The aim is to find the biaxial strain in the (001) plane at which RbI (CsCl type) has a strain normal to the plane of 0.8 %, to within 0.1 %. Calculations use r2SCAN in GPAW. Calculations can be done at -2, -1, +1 and +2 % only, which sets the resolution of the answer.

We start at +1 % and obtain -0.3 %. Setting -1 % is tried next and gives 0.4 %. The choice follows from the last result being too low, since a crystal that is stretched in a plane usually gets thinner across it. Drawing a straight line through the last two points gives about -2.1 %. The nearest setting we can use, -2 %, yields 0.8 %. With this, the target is met and the search is complete.

All runs so far are collected below in the order they were carried out.

| strain (%) | normal strain (%) |
|---|---|
| 1 | -0.3 |
| -1 | 0.4 |
| -2 | 0.8 |